We searched 14 crystals that contain strontium for one with a Young's modulus of 81.6 GPa, within 8.0 GPa. Each candidate was calculated in turn with PBEsol in the unnamed code.

We list below the formation energy of each candidate. The values come from earlier calculations.

| candidate | formation energy (eV/atom) |
|---|---|
| BaSrHfTiO6 (P4/nmm) | -3.301 |
| Sr5TeSe4 (I4/m) | -1.997 |
| Sr2Sb2S3O2 (C2/m) | -1.597 |
| Sr2CdSe2F2 (P-4m2) | -2.440 |
| SrZn2Ag (P4/mmm) | -0.061 |
| Sr2ScNbO6 (P4/mmm) | -3.152 |
| SrHfP2 (R-3m) | -1.238 |
| Ba2SrF6 (P-3m1) | -3.913 |
| SrNb2PbO6 (Fm-3m) | -2.494 |
| Sr3MgO4 (P4/mmm) | -2.636 |
| Sr6GeSN2 (P4/mmm) | -0.862 |
| BaSrZr2O6 (Pmm2) | -3.353 |
| BaSrHfTiO6 (Pmmm) | -3.307 |
| SrCaNb2O6 (Fm-3m) | -2.872 |

The choice of candidates followed a trend from earlier results for crystals that contain strontium. In these, the Young's modulus mostly falls as the formation energy rises.

For SrZn2Ag, the first candidate, the Young's modulus is 49.2 GPa. To raise the result, we chose Sr6GeSN2, whose formation energy is lower (-0.862 eV/atom). This gives 80.1 GPa. This is the crystal that was sought.